I wanted to know at which biaxial strain in the (111) plane the maximum zone-centre phonon frequency without LO shift of Si (diamond) reaches 523 cm⁻¹, within 1 cm⁻¹. I answered this with calculations using PBE in SIESTA. I can only run the calculation at the following settings: -1.5, 0, +1.5 and +3 %.

A first calculation at 0 % gives 513 cm⁻¹. This is below the target. To learn which way to go, I made a second run at -1.5 % and obtained 523 cm⁻¹. That result lies close enough to the target of 523 cm⁻¹, and the search stops after two runs.